The question addressed here is which of 13 films that contain vanadium has a density of states near the Fermi level of 0.49 states/eV per atom, within 0.04 states/eV per atom. The density of states near the Fermi level is calculated with PBE in CP2K, one candidate at a time.

Earlier calculations provide the mean nearest-neighbour distance for each candidate, as given in the following table.

```
candidate      crystal structure                     film  mean nearest-neighbour distance (Å)
HfV3(010)                   Cmmm                    9.2 Å                                2.585
TiVSi4(010)                 Amm2                    3.5 Å                                2.441
VPt2(001)                   Immm                    4.2 Å                                2.736
TiV2W(110)               Heusler                    4.3 Å                                2.490
VSi2(0001)                P6_422                    8.4 Å                                2.481
HfTiV2S4(010)                  –  12 Å, Hf at the surface                                2.372
NbVN2(11-20)                P3m1                    4.7 Å                                1.905
VNiAg(001)                     –   8 Å, Ag at the surface                                2.495
VCoSi(010)                  Pnma                    8.8 Å                                2.297
V2WGe6(001)                 C222                   13.3 Å                                2.548
TaV3C2(10-10)                  –  10 Å, Ta at the surface                                2.015
VNiPt(001)                     –   8 Å, Pt at the surface                                2.486
VN(110)              zinc blende                    4.6 Å                                1.859
```

Earlier results for films that contain vanadium show that those with a larger mean nearest-neighbour distance mostly have a higher density of states near the Fermi level. This guides the choice of candidates.

A first calculation for HfV3(010) yields 1.59 states/eV per atom. As the value exceeds the target, the next candidate is chosen with a smaller mean nearest-neighbour distance. This is NbVN2(11-20) (1.905 Å), which yields 0.51 states/eV per atom. Having reached the target after two runs, the search ends with this crystal.